### Searching crystals that contain rubidium for a target band gap

The aim is to find, among 11 crystals that contain rubidium, one with a band gap of 5.2 eV, to within 0.2 eV. Candidates are calculated one after another with HSE06@PBE, using GPAW. Structural relaxation was done first, with PBE, and the calculations here were run on the resulting structures. Each candidate's mean atomic mass is known beforehand:

```
candidate    structure  mean atomic mass (u)
CsRb3PbCl6        R-3c                  73.6
CsRb2Sn3Br9      P-3m1                  91.9
RbBiF6             R-3                  51.1
CsRbGeF6          P3m1                  45.0
CsRbLu2Se4        C2/m                 110.5
Rb5AuSb2          R-3m                 108.5
Rb2ZrWCl6        P-3m1                  65.9
RbK3Cl2F2           Pm                  39.0
Cs2RbI3         I4/mmm                 122.0
RbBiP2Se6         P2_1                  83.0
Cs2RbPb3I9       P-3m1                 141.0
```

In previous results for crystals that contain rubidium, the band gap is mostly smaller when the mean atomic mass is higher. That trend guides which candidate to try.

We start with RbK3Cl2F2. Its band gap comes out as 6.5 eV.

That is above the target, so the next candidate has a higher mean atomic mass: RbBiF6, at 51.1 u. It gives 5.1 eV.

So this crystal meets the target 5.2 eV, and no further candidates need to be checked.